Question for this entry: which of the 10 crystals that contain indium reaches a minimum direct gap of 2.75 eV (within 0.10 eV)? Each candidate gets its own HSE06@PBE calculation in GPAW 26.7.0. I used structures relaxed beforehand with LDA. I list the known mean atomic mass of every candidate here:

| candidate | structure | mean atomic mass (u) |
|---|---|---|
| AlGa6InAs8 | I-42m | 72.47 |
| ZnIn2Te4 | I-4 | 115.06 |
| AlInO3 | P6_3/mmc | 37.96 |
| Al2In2As3P | Pm | 67.42 |
| In3AsP2 | Imm2 | 80.22 |
| In2BAsP2 | Imm2 | 62.89 |
| GaInSe3 | Cm | 84.29 |
| GaIn3N4 | Cm | 58.78 |
| GaInN2 | P-4m2 | 53.14 |
| In2Si2O7 | C2/m | 36.16 |

Among crystals that contain indium, a higher mean atomic mass has mostly gone with a smaller minimum direct gap in earlier results, so I let that guide the choice.

First run: GaIn3N4, with a minimum direct gap of 1.06 eV.

Too low. I moved to In2Si2O7, whose mean atomic mass is lower (36.16 u), and got 5.02 eV.

Linear estimate: mean atomic mass about 49.13 u. Nearest remaining: GaInN2, 53.14 u. Result: 1.46 eV.

A straight line through the last two results puts the target at a mean atomic mass of about 46.99 u. Among those left, AlInO3 comes nearest (37.96 u), and it gives 4.55 eV.

I am closing this search without a match. Going by the results so far and the rule I used to pick candidates, the crystal I want should have a mean atomic mass between 37.96 u and 53.14 u, but none of the untried candidates falls in that range. The closest I got, after four runs, was 1.46 eV, for GaInN2.